### Screening films with (11-20) faces that contain tellurium for a required ionisation energy

Using LDA in CP2K, we calculate the ionisation energy of 10 films with (11-20) faces that contain tellurium one by one until we find a value within 0.03 eV of 4.99 eV. Before these calculations, all structures had been relaxed with PBE. Previous calculations provide the band gap for every candidate:

```
candidate,crystal structure,film,band gap (eV)
CdSnTe3(11-20),R3m,8.7 Å,0.7
Sn2TeSe(11-20),R-3m,4.4 Å,1.0
Zn5Te2Se2S(11-20),R3m,4.1 Å,2.5
ZnCd2Hg2Te5(11-20),R3m,9.3 Å,1.1
Cd3TeSe2(11-20),P3m1,6.7 Å,1.4
CdPbTeSe(11-20),R3m,4.4 Å,2.0
Al4TeC2S(11-20),–,"7 Å, S at the surface",1.0
Al2TeC(11-20),–,"7 Å, Te at the surface",0.7
Al4TeSeC2(11-20),–,"7 Å, Se at the surface",0.9
Zn2Hg2TeSe2S(11-20),R3m,10.7 Å,0.8
```

We rely on a trend seen earlier for films with (11-20) faces that contain tellurium: where the band gap is larger, the ionisation energy is mostly higher as well. This helps decide which candidate comes next.

Run 1: Al4TeC2S(11-20), giving 5.14 eV. Since the value is too high, the next choice is CdSnTe3(11-20), whose band gap of 0.7 eV is smaller. It yields 5.00 eV. That result is within the tolerance, so this crystal is the one sought.